Band gap among crystals that contain sulfur

The question considered here is which of 11 crystals that contain sulfur has a band gap of 1.03 eV, within 0.07 eV. The band gap is calculated for one candidate at a time with PBEsol+D3(BJ) in Quantum ESPRESSO 7.5. Before these calculations, the structures were relaxed with a different method, r2SCAN. Each candidate is listed below with its mean atomic mass, a quantity already known:

```
candidate          mean atomic mass (u)
Cd4SeS3 (P-43m)                   78.10
Zn4SeS3 (P-43m)                   54.58
ZnCuTeS (R3m)                     72.15
MgZn2CdS4 (P3m1)                  49.46
La4SeS3O4 (Cm)                    66.23
Zn6TeSeS4 (P3m1)                  60.59
MgCd2HgS4 (I-42m)                 72.24
CaSO4 (Cmcm)                      22.69
Cd6TeSeS4 (P3m1)                  84.11
Zn3SeS2 (Imm2)                    56.54
Cd2HgTe2S (Imm2)                 118.78
```

Earlier results for crystals that contain sulfur show that those with a higher mean atomic mass mostly have a smaller band gap. This guides the choice of candidates. Starting with CaSO4, one obtains a band gap of 6.12 eV. As the result exceeds the target, the next candidate should have a higher mean atomic mass. Cd6TeSeS4, with 84.11 u, gives 0.00 eV. On a linear estimate from the two most recent results, the target corresponds to a mean atomic mass near 73.77 u. The closest remaining candidate is MgCd2HgS4, at 72.24 u. Its result is 1.05 eV. Its value lies within the tolerance, and this crystal is accordingly the one that was sought. The search required three runs.